Finding the pressure that gives Cd4SeS3 (Cm) a chosen lattice parameter a

This section looks for the pressure at which the lattice parameter a of Cd4SeS3 (Cm) comes to 15.378 Å (to within 0.020 Å). The calculations use PET-OMAD-S in UPET. Only the settings 0, 2, 4 and 6 GPa are available for calculation.

We begin at 6 GPa, which gives 14.973 Å.

The current value is too low. It is known that pressure usually shortens the lattice parameters, so the appropriate next step is 2 GPa, for which the value is 15.233 Å.

The last two points, joined by a straight line, reach the target at about -0.2 GPa. The closest available setting, 0 GPa, gives 15.391 Å.

The value lies inside the tolerance, so the search finishes with three runs.